Search over biaxial strain in the (100) plane for AlNiCuMo (P4mm): the volume per atom should come to 13.162 Å³ within 0.020 Å³. Calculations: PET-OMat-S, UPET. Only the settings -2, -1, 0, +1 and +2 % are open for runs.

First run at 0 %: 12.940 Å³.

The last result is too low, and stretching a crystal usually gives it more volume. The next run therefore uses +2 % and gives 13.175 Å³. This is within the tolerance, so the search ends.